This section looks for the pressure at which the lattice parameter b of Ni3PtSi2Ge2 (Pm) is 3.4611 Å, within 0.0020 Å. All runs use PBE in VASP 6.6.1. The accessible settings are limited to 0, 1.5, 3 and 6 GPa, and no intermediate values can be run.

A first run at 0 GPa yields 3.4933 Å.

Because pressure usually shortens the lattice parameters, a value that is too high indicates which side to search next. The choice is 1.5 GPa, giving 3.4841 Å.

A straight line through the last two runs reaches the target at about 5.3 GPa. The nearest available setting is 6 GPa, which gives 3.4597 Å.

Here the result falls within the tolerance, which concludes the search.